**LiInO2 (I4_1/amd): reaching a target density by varying the biaxial strain in the (001) plane**

For LiInO2 (I4_1/amd), we look for the biaxial strain in the (001) plane that brings the density to 5.87 g/cm³, allowing a tolerance of 0.01 g/cm³. Each run is a PBEsol calculation in VASP 6.6.1. For this question, results are available only for -1, 0, +1 and +2 %.

Our starting point is 0 %. There the result is 5.85 g/cm³. The result is too low. Physics helps with the next choice here: stretching a crystal usually lowers its density. Following this, we move to −1 %, which gives 5.87 g/cm³. This value is close enough to the target, so the search is finished.